The task is to determine the biaxial strain in the (001) plane that brings the density of Si7C (P-43m) to 2.631 g/cm³ ± 0.010 g/cm³, by calculations with MS2 in GPAW. The accessible settings are limited to -4.5, -3, -1.5 and 0 %.

The first run, at 0 %, gives 2.510 g/cm³. The value so far is too low. Since stretching a crystal usually lowers its density, the next setting is −1.5 %. It gives 2.560 g/cm³.

A linear estimate from the last two results puts the target near −3.6 %. The closest setting available, −3 %, gives 2.611 g/cm³. The last step went the right way but not far enough. The next run, at −4.5 %, gives 2.665 g/cm³. The target of 2.631 g/cm³ falls between the results of the neighbouring settings −4.5 % and −3 %. Both results lie outside the tolerance, so no setting is found. Of the two, −3 % comes closest, with 2.611 g/cm³. Interpolating linearly gives about −3.6 %.